We sought the biaxial strain in the (0001) plane at which the volume per atom of GaIn2P3 (P3m1) reaches 25.038 Å³, within 0.020 Å³. The volume per atom was calculated with GFN1-xTB in tblite. Only 0, +0.5, +1 and +1.5 % are available as settings for the runs.

The run at 0 % gives 24.872 Å³.

The current result is too low. Because stretching a crystal usually gives it more volume, the search moved to +1 %, which gave 25.193 Å³.

A straight line through the last two runs reaches the target at about +0.52 %. The nearest available setting is +0.5 %, which gives 25.032 Å³.

The search stops here, since the result matches 25.038 Å³ within the tolerance.

We list the runs in the table below. They appear in the order in which they were made.

```
strain (%)  volume per atom (Å³)
0                         24.872
1                         25.193
0.5                       25.032
```